**Which of the crystals of two elements has the density we need**

The question was which of 10 crystals of two elements has a density of 16.3 g/cm³, to within 0.4 g/cm³. I calculated the density for one candidate at a time with PBEsol in the unnamed plane-wave code. The mean atomic mass of each candidate, which was already available, is shown in the table that follows.

```
candidate    structure  mean atomic mass (u)
HfSi         rock salt                   103
ZrN          rock salt                    53
TiH2            I4/mmm                    17
Si3O              R-3c                    25
ZrSi7            P-43m                    36
NaBr         rock salt                    51
CaIr2      cubic Laves                   142
Os2Ge             Imm2                   151
RbBr         rock salt                    83
MgB2            I4/mmm                    15
```

Past results for crystals of two elements show the mean atomic mass and density rising together for the most part, with a higher mean atomic mass generally meaning a higher density. That shaped the order of the search.

The search began with CaIr2, giving 13.4 g/cm³. Being below the target, this pointed towards a higher mean atomic mass, so I took Os2Ge next, with a mean atomic mass of 151 u, and got 16.0 g/cm³. This crystal fits the target, so no further candidates needed checking.